Looking through crystals of three elements for a set value of band gap

This search goes through 9 crystals of three elements one at a time, calculating the band gap with ωB97X in VASP, until one reaches 6.77 eV within 0.10 eV. The crystal structures had been relaxed beforehand with HSE06. The mean atomic mass is available for all the candidates, as follows.

| candidate | mean atomic mass (u) |
|---|---|
| CdHgS2 (R3m) | 94.28 |
| Mg4SeO3 (Pm-3m) | 28.02 |
| Sc2ZnO4 (R3m) | 31.33 |
| MgSc2O4 (R3m) | 25.46 |
| Sc2CdO4 (R3m) | 38.05 |
| Na3AsSe4 (I-43m) | 57.47 |
| Mg4Se3O (Pm-3m) | 43.77 |
| Na3SbSe4 (I-43m) | 63.33 |
| Na3PSe4 (I-43m) | 51.98 |

Earlier results for crystals of three elements show that those with a higher mean atomic mass mostly have a smaller band gap, which guides the choice here.

1. Starting with Mg4SeO3: 9.67 eV.
2. Since that is too high, Na3SbSe4 is run next for its higher mean atomic mass (63.33 u). It gives 6.71 eV.

That is the one. Two runs in all.